The lattice parameter b of HgS (Pnma) is to be brought to 6.366 Å, within 0.004 Å, by choosing the share of S replaced by Se. Each run is a PET-OMat-S+D3(BJ) calculation in UPET. Only 0, 25, 50, 75 and 100 % may be used as settings for the runs.

The first run, at 75 %, gives 6.394 Å.

This is too high, and one run does not show which way to go, so a second run is made at 25 %. It gives 6.352 Å.

A straight line through the two latest results meets the target near 42 %, so the next run is at 50 %: 6.368 Å.

This falls within the tolerance, which ends the search.

All the runs mentioned so far are given in the table below, in the order of calculation.

| share replaced (%) | b (Å) |
|---|---|
| 75 | 6.394 |
| 25 | 6.352 |
| 50 | 6.368 |